## Matching a wanted minimum direct gap among crystals of three elements

Using PBE0@PBE in GPAW, we calculate the minimum direct gap of 12 crystals of three elements one by one until one reaches 1.3 eV within 0.1 eV. Relaxation of the structures was done earlier, with PBE+D3(BJ). Known mean atomic masses of the candidates:

| candidate | mean atomic mass (u) |
|---|---|
| Mo4Se7S (Cm) | 80.72 |
| PtSnS4 (P2/m) | 73.67 |
| WMoS4 (C2/m) | 68.01 |
| W2TeSe3 (P3m1) | 122.03 |
| ZnSn3O4 (Pmm2) | 60.69 |
| In2TeSe (Cm) | 109.05 |
| SbPF10 (P-1) | 28.56 |
| In2PBr (R3m) | 85.13 |
| MgCdS10 (C2/m) | 38.11 |
| LiIO4 (I4_1/a) | 32.97 |
| Ga8Se7S (P3m1) | 71.42 |
| NbI2O (C2) | 90.68 |

The choice is guided by earlier results for crystals of three elements: there, a higher mean atomic mass mostly means a smaller minimum direct gap.

We start with MgCdS10. Its minimum direct gap comes out as 2.4 eV.

Since the value is too high, we pick ZnSn3O4, whose mean atomic mass is higher at 60.69 u. The result is 3.0 eV.

The result for ZnSn3O4 moved away from the target, against the rule of thumb, so mean atomic mass is not all that counts. The search continues. Since the value is too high, we pick NbI2O, whose mean atomic mass is higher at 90.68 u. The result is 2.4 eV.

The result is above the target, so the next candidate has a higher mean atomic mass. In2TeSe, at 109.05 u, gives 1.3 eV.

This crystal fits the target within tolerance, so the search stops here.